The question was which biaxial strain in the (0001) plane brings the in-plane stress of GaPO4 (P3_121) to 1.4 GPa, give or take 0.2 GPa. I answered it with SevenNet-0 runs in SevenNet 0.13.0. Keep in mind that the settings are limited to -2.4, -1.2, +1.2 and +2.4 %.

At -1.2 %, the result was -0.8 GPa. The value so far is too low. We know that more stretching needs more tensile stress. So I tried +1.2 % next. It gives 0.7 GPa. A straight line through the last two runs reaches the target at about +2.3 %. The nearest available setting is +2.4 %. It gave 1.4 GPa. This lies within the tolerance of the target. The search took three runs.